# Crystals of space group P-6m2 screened for a wanted elastic constant C12

Which of 14 crystals of space group P-6m2 has an elastic constant C12 of 150 GPa, within 9 GPa? We calculated the elastic constant C12 with SevenNet-l3i5 in SevenNet, one candidate at a time. Earlier calculations provide the volume per atom for all candidates. The table lists them.

```
candidate    volume per atom (Å³)
Ca3TiP2C                   21.792
Ni2AuSn                    16.891
ZnCr4GeC2                  11.118
La2HS2F                    19.065
HfWN2                      11.276
ZrCo6Si3Ge3                12.650
MgZrInC                    18.739
TiTaCo6                    11.875
Mg14AgSb                   22.382
RbIn6Ag4                   25.416
Ga2CdSiO6                  12.360
La2HSe2F                   20.643
Y4As2S3                    25.734
Sc2CoGeN4                  12.102
```

Among crystals of space group P-6m2, a larger volume per atom mostly goes with a lower elastic constant C12, according to earlier results. This trend guided the search.

We began with Ga2CdSiO6, which gives 253 GPa. The result exceeds the target. MgZrInC, with its larger volume per atom of 18.739 Å³, gives 47 GPa. A straight line through the last two results puts the target at a volume per atom of about 15.550 Å³. Of the remaining candidates, Ni2AuSn comes nearest (16.891 Å³). It gives 151 GPa. The result is within the tolerance, so the search ends with this crystal after three runs.